Which of 16 crystals that contain bismuth has a maximum zone-centre phonon frequency without LO shift of 240.0 cm⁻¹, within 20.0 cm⁻¹? We calculate the maximum zone-centre phonon frequency without LO shift one candidate at a time with SevenNet-0+D3(BJ) in SevenNet. We list the known mean atomic mass for each candidate here.

\begin{tabular}{lr}
\hline
candidate & mean atomic mass (u) \\
\hline
NbBiO4 (P2/c) & 60.98 \\
Ga2InBiO6 (P-3m1) & 55.92 \\
Ga4BiSb3 (P-4m2) & 106.64 \\
BiSbTe2Se (R3m) & 132.98 \\
ScBi2SbTe4Se2 (Pm) & 125.30 \\
In3BiO6 (R3) & 64.94 \\
LiZr2BiO6 (P4/mmm) & 49.44 \\
RbKBi2F8 (P2/m) & 57.88 \\
BiSb3Te5Se (Cm) & 129.12 \\
Bi3SbS6 (R3m) & 94.11 \\
Al2BiAs (P-4m2) & 84.47 \\
LiBiO3 (R-3) & 52.78 \\
PrBiSe2Cl2 (P4mm) & 96.46 \\
Bi2Sb4Te7Se2 (Cm) & 130.41 \\
ScGa2BiO6 (R3) & 48.94 \\
BiSb3Te3S3 (Cm) & 105.32 \\
\hline
\end{tabular}

Since earlier results for crystals that contain bismuth mostly pair a higher mean atomic mass with a lower maximum zone-centre phonon frequency without LO shift, we choose candidates accordingly.

The first result, for BiSb3Te5Se, is 166.5 cm⁻¹.

The value is too low, and ScBi2SbTe4Se2, having a lower mean atomic mass of 125.30 u, is therefore examined. It gives 188.1 cm⁻¹.

Since the value falls short, we try BiSb3Te3S3, whose mean atomic mass is lower at 105.32 u. It gives 232.2 cm⁻¹.

That matches the target of 240.0 cm⁻¹, so this is the crystal sought.